The task is to find the biaxial strain in the (001) plane at which NbMoN2 (Imm2) has a mean nearest-neighbour distance of 2.207 Å, to within 0.002 Å, using calculations with r2SCAN in VASP. You are limited to the settings -1.5, 0, +1.5 and +3 %, and no runs can be made at values in between.

We begin with a run at 0 %, which gives 2.200 Å. Since the value is too low and stretching a crystal usually moves its atoms apart, there is no need to test settings on the other side. The next run, at +1.5 %, produces 2.208 Å.

This lies within the tolerance of the target, so the search ends here. Interpolated between the runs, the setting for exactly 2.207 Å comes out at around +1.31 %.